At which biaxial strain in the (001) plane does the strain normal to the plane of ZnCdHgTe3 (Imm2) reach 1.59 %, to within 0.30 %? Calculations with Stillinger-Weber in LAMMPS can answer that. Runs are possible at -3, -1.5, +1.5 and +3 %, and at no other settings.

The first run, at -3 %, gives 3.42 %. The result so far is too high, and physics points the way: a crystal that is stretched in a plane usually gets thinner across it. Moving accordingly to -1.5 % gives 1.70 %. With that, the target of 1.59 % is met within the tolerance after two runs.